Finding the pressure that gives SrSnO3 (I4/mcm) a desired band gap

We next determine the pressure that gives SrSnO3 (I4/mcm) a band gap of 3.642 eV, within 0.020 eV, through a series of HSE06 calculations in VASP. Runs are available at 0, 1.5, 3 and 6 GPa and at no other settings.

Beginning at 0 GPa, we find 3.532 eV.

Because the first run was already at a limit of the range and came out too low, the remaining choices all fall on one side. 3 GPa was next in line and produced 3.754 eV.

A straight line through the last two runs reaches the target at about 1.5 GPa. The nearest available setting is 1.5 GPa, which gives 3.644 eV.

This is within the tolerance of the target value, so the search ends here after three runs.